Target: an effective electron mass of 0.53 mₑ, within 0.02 mₑ. Candidates: 11 crystals of space group P4/mbm. Method: PBE in Quantum ESPRESSO, one calculation per candidate. For every candidate, earlier calculations provide the band gap, listed below.

\begin{tabular}{lr}
\hline
candidate & band gap (eV) \\
\hline
RbTlF4 & 2.20 \\
NaTaO3 & 2.34 \\
KSrCl3 & 4.75 \\
CsPbI3 & 1.59 \\
Sr2ZrPbO6 & 1.19 \\
KSrBr3 & 3.98 \\
RbBF4 & 5.97 \\
Rb2ClF & 4.39 \\
CsGeI3 & 0.64 \\
SrHfO3 & 3.79 \\
CsSnI3 & 0.63 \\
\hline
\end{tabular}

Earlier results for crystals of space group P4/mbm show that those with a larger band gap mostly have a larger effective electron mass, which helps guide the choice. For the first candidate, KSrCl3, the calculated effective electron mass is 0.46 mₑ. Too low, so the next pick has a larger band gap. That is RbBF4, at 5.97 eV, and it comes out at 0.53 mₑ. This is the crystal we were looking for, found after two runs.